### Picking one of the aluminium vacancies by its defect formation energy

Our question: which of 10 aluminium vacancies has a defect formation energy of 8.423 eV, within 0.400 eV? We calculate the defect formation energy for one candidate at a time, with MACE-MPA-0+D3(BJ) in MACE.

Each candidate's outward shift of the neighbours is known from earlier calculations. The table lists them.

```json
[
  {"candidate": "Al2In2Sb3As", "crystal structure": "Pm", "defect": "Al vacancy (site 1 of 4), cell of 31 atoms", "mean outward shift of neighbours (Å)": -0.331},
  {"candidate": "Al3Ga4As7", "crystal structure": "C2", "defect": "Al vacancy (site 1 of 2), cell of 27 atoms", "mean outward shift of neighbours (Å)": -0.281},
  {"candidate": "TaAlO4", "crystal structure": "Pbcn", "defect": "Al vacancy, cell of 47 atoms", "mean outward shift of neighbours (Å)": 0.146},
  {"candidate": "AlPS4", "crystal structure": "P222", "defect": "Al vacancy (site 1 of 2), cell of 23 atoms", "mean outward shift of neighbours (Å)": -0.092},
  {"candidate": "AlGa2Sb3", "crystal structure": "P3m1", "defect": "Al vacancy, cell of 23 atoms", "mean outward shift of neighbours (Å)": -0.290},
  {"candidate": "Al4SbAs3", "crystal structure": "P3m1", "defect": "Al vacancy (site 1 of 4), cell of 31 atoms", "mean outward shift of neighbours (Å)": -0.209},
  {"candidate": "AlN", "crystal structure": "wurtzite", "defect": "Al vacancy, −0.5% biaxial strain in the (0001) plane, cell of 35 atoms", "mean outward shift of neighbours (Å)": 0.167},
  {"candidate": "Al2GaAs2P", "crystal structure": "Cm", "defect": "Al vacancy (next to 2 As and 2 P), cell of 35 atoms", "mean outward shift of neighbours (Å)": -0.273},
  {"candidate": "ScAlGa2N4", "crystal structure": "P-42m", "defect": "Al vacancy, cell of 31 atoms", "mean outward shift of neighbours (Å)": 0.323},
  {"candidate": "Al3GaO6", "crystal structure": "R3", "defect": "Al vacancy (site 2 of 3), cell of 39 atoms", "mean outward shift of neighbours (Å)": 0.157}
]
```

Among aluminium vacancies, a larger outward shift of the neighbours mostly goes with a higher defect formation energy. This guides our choice.

1. The first candidate is the Al vacancy in Al3GaO6. Its defect formation energy comes out at 12.398 eV.
2. Since the value exceeds the target, the next candidate should have a smaller outward shift of the neighbours. This is the Al vacancy in AlPS4, at -0.092 Å, which yields 3.984 eV.
3. With the result below the target, the search moved to the Al vacancy in TaAlO4, whose outward shift of the neighbours is larger at 0.146 Å, and obtained 12.207 eV.

After three runs, the search stops here. The results so far and the search rule point to an outward shift of the neighbours between -0.092 Å and 0.146 Å. None of the untried candidates has a value in that range. The closest result was that of the Al vacancy in TaAlO4, at 12.207 eV.